# The band gap of crystals of three elements: a search for a target value

The task is to find a crystal with a band gap of 2.206 eV among 11 crystals of three elements. A result within 0.100 eV counts. We run revPBE in GPAW 26.7.0, one candidate at a time. The mean atomic mass needs no new calculation. Here are the known values for all candidates.

```
candidate     structure  mean atomic mass (u)
ScAuF4             R-3m                    53
Zr4CN3            Pm-3m                    52
ZnAl2S4          spinel                    35
MgAl2S4          spinel                    30
InBAs2            P-4m2                    69
YPtBi      half-Heusler                   164
Hf4CN3            Pm-3m                    96
Cd2TeSe           P-4m2                   108
Y2ZnHg          Heusler                   111
HfTiO4            I-4m2                    48
Al2SbAs            P3m1                    63
```

Here a rule from crystals of three elements helps. As the mean atomic mass goes up, the band gap mostly goes down in these crystals. We choose accordingly.

Our first calculation is for Al2SbAs. It gives 0.289 eV.

To bring the value up, the next candidate has a lower mean atomic mass: MgAl2S4 (30 u). The result is 2.629 eV.

A linear estimate from the last two results points to a mean atomic mass near 36 u. The closest remaining candidate is ZnAl2S4, with 35 u. Its result is 2.507 eV.

Above the target, so the next candidate should have a higher mean atomic mass. Zr4CN3, at 52 u, gives 0.000 eV.

From a straight line through the last two results, we expect the target near a mean atomic mass of 37 u. Among those left, HfTiO4 is nearest, with 48 u. There we get 2.204 eV.

That is our crystal. In total we made five runs.